For Zn2GeSnN4 (Pc), we search for the pressure that gives a lattice parameter a of 5.354 Å within 0.005 Å, using PBE in the unnamed code. For this question, the data set offers runs at 0, 2.5, 5 and 7.5 GPa and nowhere else.

The search begins at 5 GPa, which gives 5.339 Å. The value so far is too low. Since pressure usually shortens the lattice parameters, the search moves to 2.5 GPa, which gives 5.365 Å. The search ends without a match. The target of 5.354 Å lies between the results for the neighbouring settings 2.5 GPa and 5 GPa, yet both miss the tolerance. Of the two, 2.5 GPa comes closest with 5.365 Å. Linear interpolation puts the target at roughly 3.6 GPa.